# Which pressure gives CdO (rock salt) the wanted density

Goal: a density of 8.48 g/cm³ for CdO (rock salt), within 0.02 g/cm³, by choice of pressure. The runs are done with r2SCAN in VASP 6.6.1. The calculations can be set up for the following settings and no others: 0, 2, 4, 6 and 8 GPa.

The first run, at 0 GPa, gives 8.09 g/cm³.

It is known that pressure raises the density. The value so far is too low, so the next run uses 4 GPa, with a result of 8.29 g/cm³.

A straight line through the last two runs reaches the target at about 7.8 GPa. The nearest available setting is 8 GPa, which gives 8.49 g/cm³.

The value is close enough to the target, so the search ends after three runs.